## Tuning the in-plane stress of MgScGaO4 (R3m) through the biaxial strain in the (0001) plane

To find the biaxial strain in the (0001) plane that gives MgScGaO4 (R3m) an in-plane stress of 4.15 GPa (within 0.50 GPa), I ran VASP with PBEsol at several settings. Keep in mind that the settings are limited to -1.6, -0.8, +0.8 and +1.6 %.

At -0.8 %, the result was -2.37 GPa. The value is too low. From physics, more stretching needs more tensile stress. So the next run uses +0.8 %. The result is 2.24 GPa. From the last two runs, a linear estimate gives roughly +1.46 %. So I ran +1.6 %, the nearest setting. That gave 4.29 GPa. This lies within the tolerance of the target. The search took three runs.